## Finding the biaxial strain in the (001) plane that gives AuPdSn8 (C222) the strain normal to the plane we want

We now use MACE and MACE-MPA-0 to find out at what biaxial strain in the (001) plane the strain normal to the plane of AuPdSn8 (C222) comes to 1.3 %, allowing a tolerance of 0.2 %. We are limited to a fixed set of settings here, namely -1.5, -0.75, +0.75 and +1.5 %, so no other values can be chosen.

Starting at -0.75 %, we obtain 0.8 %.

With the value currently too low, we can use the fact that a crystal that is stretched in a plane usually gets thinner across it. This points us to -1.5 %, which gives 1.6 %.

Neither -1.5 % nor -0.75 % gives a result within the tolerance, even though the target of 1.3 % lies between them and they are adjacent settings. The closest result is 1.6 %, from -1.5 %. If we join the two results with a straight line, the target is reached at about -1.22 %.